**Screening crystals that contain germanium for a prescribed minimum direct gap**

The question to be answered is which of 16 crystals that contain germanium has a minimum direct gap of 5.998 eV, within 0.200 eV. The minimum direct gap is calculated for one candidate at a time with r2SCAN in GPAW. For all candidates, the mean atomic mass is known in advance. The values are as follows.

| candidate | mean atomic mass (u) |
|---|---|
| Zr3Ge3N8 (R3) | 43.12 |
| Ge2Sb2Te3S2 (Cm) | 92.86 |
| ZnAg2GeS4 (I-42m) | 60.25 |
| ZrGeSn2Se4S4 (C2) | 70.45 |
| Ge2SeS (P4/nmm) | 64.07 |
| Ge2Bi2Te5 (Cm) | 133.47 |
| RuGe (zinc blende) | 86.85 |
| SiGe5 (Imm2) | 65.21 |
| Hf3GeO8 (P2/m) | 61.34 |
| ZnGeAs2 (I-42d) | 71.96 |
| Si5Ge3 (Pm) | 44.79 |
| Y2Ge2O7 (C2/m) | 39.55 |
| HfGe5N8 (I-4) | 46.69 |
| Si3GeO8 (P-4) | 23.74 |
| Si3Ge2O10 (Imm2) | 25.97 |
| Zr2Hf4SiGeO16 (P-4m2) | 52.21 |

Earlier results for crystals that contain germanium show that those with a higher mean atomic mass mostly have a smaller minimum direct gap. This is used to guide the choice of the next candidate.

HfGe5N8 is calculated first. The result is 1.919 eV.

This is too low, so a crystal with a lower mean atomic mass is taken next: Si3GeO8, whose mean atomic mass is 23.74 u. It gives 6.003 eV.

Since the target of 5.998 eV is met within the tolerance, this crystal is taken as the answer.